**LuS (rock salt): mean nearest-neighbour distance against biaxial strain in the (110) plane**

Question: at which biaxial strain in the (110) plane does the mean nearest-neighbour distance of LuS (rock salt) reach 2.6048 Å, within 0.0050 Å? We answer this with PBEsol calculations in ABINIT 10.8.3. Only the settings -3, -2, -1 and 0 % are available for runs.

Run 1 is at 0 % and gives 2.6683 Å.

The search stands at a value that is too high. It is known that stretching a crystal usually moves its atoms apart. Following that, the next setting is -1 %. It gives 2.6410 Å.

A straight line through the last two points hits the target near -2.3 %. Running at -2 %, the closest setting, gives 2.6143 Å.

Right direction, too short a step. A run at -3 % gives 2.5877 Å.

None of the available settings hits the target of 2.6048 Å. It sits between the results for the adjacent settings -3 % and -2 %. Both are outside the tolerance. Of the two, -2 % is closer, with 2.6143 Å. Linear interpolation reaches the target at about -2.4 %.